This part concerns TaAl (P4/mmm). Using PBEsol calculations in VASP 6.6.1, I search for the strain along [001] under uniaxial stress at which its maximum zone-centre phonon frequency without LO shift is 294.37 cm⁻¹, give or take 1.00 cm⁻¹. I can only run calculations at the following settings: -1, 0, +1 and +2 %.

At 0 % I get 303.10 cm⁻¹. That is too high, but from one run I cannot yet say which way the setting should change. A second run at −1 % gives 311.28 cm⁻¹. Fitting a line to the last two runs puts the target at about +1.1 %, so I went to +1 % as the nearest setting. It gives 294.48 cm⁻¹. This is within the tolerance, so I stopped the search after three runs.